**Searching crystals of space group P3m1 that contain phosphorus for a target minimum direct gap**

Among 12 crystals of space group P3m1 that contain phosphorus, we seek one whose minimum direct gap is 1.424 eV, within 0.090 eV. Calculations with HSE06 in PySCF 2.15.1 check the candidates one at a time. Before these calculations, the structures had been relaxed with PBE. We already know the mean atomic mass of all candidates. Here it is.

```
candidate  mean atomic mass (u)
Li3LaBiP                     67
Ga3As2P                      65
Al3As2P                      44
Li3LaAsP                     44
AlGaInP3                     51
Li3LaSbP                     52
Al3AsP2                      36
In3AsP2                      80
Al3SbP2                      44
B2PN                         17
GaInAsP                      73
Al2AsP                       40
```

A rule of thumb guides the next pick. In earlier results for crystals of space group P3m1 that contain phosphorus, those with a higher mean atomic mass mostly have a smaller minimum direct gap.

We start with In3AsP2. The result is 0.542 eV. Too low. Ga3As2P has a lower mean atomic mass, namely 65 u, so it comes next. It gives 1.186 eV. A linear estimate puts the ideal mean atomic mass at about 59 u. Among those left, Li3LaSbP is nearest with 52 u. It gives 1.404 eV. The result is within the tolerance of the target value. This crystal is the answer.